# Finding the thickness of a film with (11-20) faces at which WP (WC type) reaches the wanted density of states near the Fermi level

I wanted to find the thickness of a film with (11-20) faces at which WP (WC type) has a density of states near the Fermi level of 0.27 states/eV per atom (tolerance 0.02 states/eV per atom), so I ran SIESTA with revPBE at several settings. The atomic positions and cells were taken from a prior PBEsol relaxation. I can't choose the setting freely. The runs can be done at 4.8, 6.4, 8 and 9.6 Å and at no other values.

At 6.4 Å, the first result was 0.58 states/eV per atom. The value was above the target. Since a single run doesn't show the direction, I made a second one at 4.8 Å, which gave 0.26 states/eV per atom. That falls within the tolerance, so I did not need further runs. It took two runs in all.